Out of 9 crystals of space group R-3m that contain platinum, one with a density of states near the Fermi level of 0.31 states/eV per atom is sought, within 0.05 states/eV per atom. Each candidate is calculated in turn with r2SCAN in GPAW. For each candidate, the mean atomic mass is already available:

| candidate | mean atomic mass (u) |
|---|---|
| PtRh | 149 |
| PdPt | 151 |
| TiPt | 121 |
| PtRu | 148 |
| AlPt | 111 |
| PtGeO2 | 75 |
| AuPt | 196 |
| NiPtSi4 | 61 |
| Al4CuPt | 61 |

For crystals of space group R-3m that contain platinum, earlier results show that the density of states near the Fermi level is mostly higher where the mean atomic mass is higher. This helps in choosing which candidate to try.

The search starts with PtGeO2, which gives 0.44 states/eV per atom. The value lies above the target, so the next candidate needs a lower mean atomic mass. NiPtSi4, with 61 u, gives 0.31 states/eV per atom. The result meets the target value 0.31 states/eV per atom. This crystal is the one sought, found after two runs.